Our task is to find, among 9 crystals of space group R-3m, a crystal whose band gap equals 2.7 eV within 0.2 eV. Calculations with HSE06@PBE in GPAW are carried out for one candidate at a time. The geometries were not optimized anew: they had been relaxed beforehand with PBE.

For all candidates, the mean atomic mass is known in advance. The values are as follows.

```
candidate  mean atomic mass (u)
GaAlN2                     31.2
BaCaCl2F2                  47.7
RbLaO2                     64.1
LiGaF4                     25.4
NaAgCl2                    50.4
Rb2O                       62.3
LiSbTe2                    96.0
Zr3Sn3N8                   53.0
ZrSn3S8                    58.7
```

Earlier results for crystals of space group R-3m show that those with a higher mean atomic mass mostly have a smaller band gap. This guides the choice of the next candidate.

1. The first candidate is ZrSn3S8. Its band gap comes out as 1.5 eV.
2. The value lies below the target, which points to a crystal with a lower mean atomic mass. For NaAgCl2, with 50.4 u, the result is 4.0 eV.
3. Joining the last two results by a straight line, we expect the target at a mean atomic mass of roughly 54.7 u. Among the candidates left, Zr3Sn3N8 (53.0 u) is nearest, and its result is 2.8 eV.

With 2.8 eV, Zr3Sn3N8 meets the target of 2.7 eV. The search required three runs.